Matching a wanted formation energy with one of the crystals that contain zirconium

Suppose we need a formation energy of -0.96 eV/atom, within 0.10 eV/atom, and have 8 crystals that contain zirconium to choose from. Using LDA in SIESTA 5.4.2, we calculate the formation energy of one candidate after another. The table below lists the mean nearest-neighbour distance of every candidate, taken from earlier calculations.

| candidate | structure | mean nearest-neighbour distance (Å) |
|---|---|---|
| CaZr2PbO6 | I-42m | 2.16 |
| Zr3TiO8 | Amm2 | 2.01 |
| ZrInN2 | P4/mmm | 2.29 |
| ZrSn2S6 | P-3m1 | 2.57 |
| ZrTiSe4 | P-4m2 | 2.60 |
| Zr3Ta3Ge2C4 | P3m1 | 2.15 |
| BaSrZrHfO6 | Cm | 2.17 |
| ZrHfO4 | P2_1/c | 2.06 |

We can use a trend from earlier results: in crystals that contain zirconium, a larger mean nearest-neighbour distance usually comes with a higher formation energy.

Candidate one is ZrInN2, and its formation energy is -1.12 eV/atom. Too low. We pick a crystal with a larger mean nearest-neighbour distance, ZrSn2S6 (2.57 Å), and get -0.95 eV/atom. This crystal meets the target within the tolerance, and the search ends after two runs.